Task: find the biaxial strain in the (0001) plane that brings the mean nearest-neighbour distance of Mo2TeSeS2 (P3m1) to 2.485 Å. The result may deviate by 0.002 Å. We compute with PBE+D3(BJ) in VASP 6.6.1. The available settings are -3, -1.5, 0, +1.5 and +3 %. No others can be used.

First run: at 0 %, the value is 2.480 Å.

The value so far is too low. We know that stretching a crystal usually moves its atoms apart. The next setting is therefore +1.5 %. It gives 2.491 Å.

Setting 0 % and setting +1.5 % sit next to each other. Their results enclose 2.485 Å. Neither is within the tolerance. We report 0 %, which gives 2.480 Å. The target would be reached at about +0.7 % by linear interpolation.